Crystals that contain arsenic and their mean nearest-neighbour distances: finding the one we needed

The question was which of 11 crystals that contain arsenic had a mean nearest-neighbour distance of 2.555 Å, within 0.040 Å. We calculated the mean nearest-neighbour distance one candidate at a time, with PET-OMat-S in UPET 0.3.1. This was the mean atomic mass we already knew for each candidate:

| candidate | structure | mean atomic mass (u) |
|---|---|---|
| NaAsSe2 | R-3m | 63.96 |
| Ga5As2PN2 | R3m | 55.74 |
| BaFeCoAs2 | I-4m2 | 80.39 |
| B3AsN4 | P-43m | 20.42 |
| AlInBAs3 | Imm2 | 62.90 |
| SrCoAgAs2 | P4/nmm | 80.85 |
| Mg2As2O7 | C2/m | 28.22 |
| GaAs | zinc blende | 72.32 |
| AlIn4Sb4As | Imm2 | 104.82 |
| Sc2AgAsSe2 | I-4m2 | 71.77 |
| Ga3BAs4 | P-43m | 64.96 |

Earlier results for crystals that contain arsenic showed that those with a higher mean atomic mass mostly had a larger mean nearest-neighbour distance. We used that to guide the choice. We picked Mg2As2O7 to start with, and it came out at 1.778 Å. With the result below the target, we chose BaFeCoAs2, which had a higher mean atomic mass at 80.39 u, and got 2.547 Å. This was the crystal we wanted, so we stopped there.